We are given 17 crystals of three elements. We look for one whose volume per atom equals 14.9 Å³ to within 0.8 Å³. Each candidate is calculated separately with PBE in the unnamed plane-wave code. Each candidate's mean atomic mass is given below. These values are known before the search begins.

<table>
<tr><th>candidate</th><th>mean atomic mass (u)</th></tr>
<tr><td>Zn2GeN (P-6m2)</td><td>54</td></tr>
<tr><td>Al2BAs3 (I-4m2)</td><td>48</td></tr>
<tr><td>Sn2TeO2 (Cmmm)</td><td>79</td></tr>
<tr><td>K2ZrO2 (P6/mmm)</td><td>40</td></tr>
<tr><td>NaPdC (P4/mmm)</td><td>47</td></tr>
<tr><td>Mg2Ti2O3 (P-3m1)</td><td>27</td></tr>
<tr><td>Ga3B2As (P3m1)</td><td>51</td></tr>
<tr><td>Be2CdSe3 (Cmc2_1)</td><td>61</td></tr>
<tr><td>ZrTi2C3 (I4/mmm)</td><td>37</td></tr>
<tr><td>Zn2CdO3 (P6_3mc)</td><td>49</td></tr>
<tr><td>Zr2NbTe4 (C2/m)</td><td>112</td></tr>
<tr><td>Nb2PdS2 (P-3m1)</td><td>71</td></tr>
<tr><td>Y3ScO6 (R3m)</td><td>41</td></tr>
<tr><td>GeSnP6 (R3m)</td><td>47</td></tr>
<tr><td>Al3InSb4 (P-4m2)</td><td>85</td></tr>
<tr><td>TiSn2O6 (Cm)</td><td>42</td></tr>
<tr><td>BaCdCl4 (I-42m)</td><td>65</td></tr>
</table>

Earlier results for crystals of three elements show a trend. Those with a higher mean atomic mass mostly have a larger volume per atom. We use this to guide the choice.

1. Step 1: calculate Nb2PdS2. The result is 18.8 Å³.
2. That value is too high. A lower mean atomic mass should help, so we try Be2CdSe3 (61 u). The result is 20.7 Å³.
3. The rule of thumb fails for Be2CdSe3. Its result lies further from the target. The mean atomic mass is only a rough guide, and we continue. We are above the target. We therefore move to a lower mean atomic mass. The candidate TiSn2O6 has 42 u and gives 12.8 Å³.
4. This is too low. So we choose a crystal with a higher mean atomic mass: Zn2CdO3, with 49 u. It gives 13.7 Å³.
5. A straight line through the last two results puts the target at a mean atomic mass of about 58 u. Of the remaining crystals, Zn2GeN comes nearest, with 54 u. It gives 17.8 Å³.
6. We are above the target. We therefore move to a lower mean atomic mass. The candidate Ga3B2As has 51 u and gives 14.8 Å³.

The result agrees with the target 14.9 Å³ within the tolerance. The search ends with this crystal after six runs.